We want the maximum zone-centre phonon frequency without LO shift of SnO2 (rutile) to come to 835.09 cm⁻¹, give or take 2.00 cm⁻¹, by changing the biaxial strain in the (001) plane. Each run is a calculation with rigid-ion Morse in LAMMPS 22 Jul 2025. Only the following settings are available for runs: 0, +0.5, +1 and +1.5 %.

At +1.5 %, the starting point, the result is 823.35 cm⁻¹.

An initial calculation at the limit of the range gave a value below the target. Only settings in one direction are therefore left, and +1 % follows with 834.47 cm⁻¹.

This is within the tolerance, so +1 % is our answer, with a value of 834.47 cm⁻¹ after two runs.